We search for the biaxial strain in the (010) plane that brings the strain normal to the plane of GePbPBr (Pmn2_1) to 0.65 %, allowing 0.20 %, using rev-vdW-DF2 in Quantum ESPRESSO. Only the settings -2, -1, +1 and +2 % can be computed, and the search is restricted to them.

Starting from +1 %, the calculation returns -0.71 %. Setting -1 % is tried next and gives 0.76 %. The choice follows from the last result being too low, since a crystal that is stretched in a plane usually gets thinner across it. With this, the target is met and the search is complete. Exactly 0.65 % would occur at about -0.85 %, interpolated between the runs.